The share of Ti replaced by Nb that gives TiC (rock salt) a chosen density of states near the Fermi level

Task: find the share of Ti replaced by Nb at which the density of states near the Fermi level of TiC (rock salt) reaches 0.34 states/eV per atom, within 0.01 states/eV per atom. Calculations with PBEsol in Quantum ESPRESSO 7.5 answer this. The available settings are 0, 25, 50 and 75 %, and nothing in between can be run.

The first run, at 25 %, gives 0.25 states/eV per atom.

The value falls short of the target. To find the direction, a second run is made at 75 %. Result: 0.34 states/eV per atom.

With 0.34 states/eV per atom, the run at 75 % meets the target. This took two runs in all.